For WMoO6 (P4/mmm), I searched for the biaxial strain in the (001) plane that brings the mean nearest-neighbour distance to 1.8869 Å ± 0.0006 Å. All runs used LDA in SIESTA. Calculations can be carried out at 0, +0.5, +1 and +1.5 % and at no other setting.

I began with a run at +1 %, which gave 1.8951 Å. So far the result is too high. It is known that stretching a crystal usually moves its atoms apart. On that basis I continued with +0.5 %, which gave 1.8909 Å.

From a straight line through the last two runs I expected the target near +0.02 %. The run at 0 %, the nearest setting, gave 1.8865 Å. The result lies within the tolerance of the target, so no further runs are needed.